**Search for the strain along [11-20] under uniaxial stress at which NbN (NiAs type) reaches a given volume per atom**

Goal: a volume per atom of 11.03 Å³ for NbN (NiAs type), within 0.01 Å³, by varying the strain along [11-20] under uniaxial stress. All runs use optB88-vdW in SIESTA. Calculations can be run at -1.5, 0, +1.5 and +3 % and at no other settings.

Run 1 at +1.5 %: 10.95 Å³.

With the value too low, the search moves toward +3 % because stretching a crystal usually gives it more volume. That run gives 11.03 Å³. This meets the target 11.03 Å³ within the tolerance. The search ends here, after two runs.